**Biaxial strain in the (001) plane as a control on the volume per atom of KTaO3 (cubic perovskite)**

For KTaO3 (cubic perovskite), the question is which biaxial strain in the (001) plane yields a volume per atom of 12.58 Å³ within 0.04 Å³. Calculations with PET-OMat-S, carried out in UPET, provide the answer. Calculations are available only at the following settings: -3.6, -2.4, -1.2 and 0 %.

The first run, at 0 %, gives 13.06 Å³. The current value is too high, and the physics offers a clear guide here: stretching a crystal usually gives it more volume. Following this, the search turns to -1.2 %, where the value is 12.80 Å³. A linear estimate from the last two results places the target near -2.2 %. We therefore run at -2.4 %, the closest available setting, and obtain 12.55 Å³. With the result now inside the tolerance, the search ends. It required three runs in all.